Goal: find, among 10 crystals of the Cu3Au type, a crystal whose density is within 0.300 g/cm³ of 18.648 g/cm³. The density of each candidate is calculated separately with LDA in GPAW.

The following table gives the known mean atomic mass of every candidate.

\begin{tabular}{lr}
\hline
candidate & mean atomic mass (u) \\
\hline
AgRh3 & 104.2 \\
YPd3 & 102.0 \\
TaRh3 & 122.4 \\
ScAl3 & 31.5 \\
TiIr3 & 156.1 \\
Pd3Ru & 105.1 \\
MnNi3 & 57.8 \\
InPd3 & 108.5 \\
ScNi3 & 55.3 \\
Ag3Hg & 131.1 \\
\hline
\end{tabular}

Earlier results for crystals of the Cu3Au type show that those with a higher mean atomic mass mostly have a higher density. This guides the choice of candidates.

First, AgRh3 is calculated. Its density is 12.381 g/cm³. Too low. Next is Ag3Hg, whose mean atomic mass is higher at 131.1 u. Result: 12.823 g/cm³. That is too low, so a crystal with a higher mean atomic mass comes next: TiIr3, with a mean atomic mass of 156.1 u. It gives 18.828 g/cm³. This crystal fits the requirement within the tolerance, which completes the search after three runs.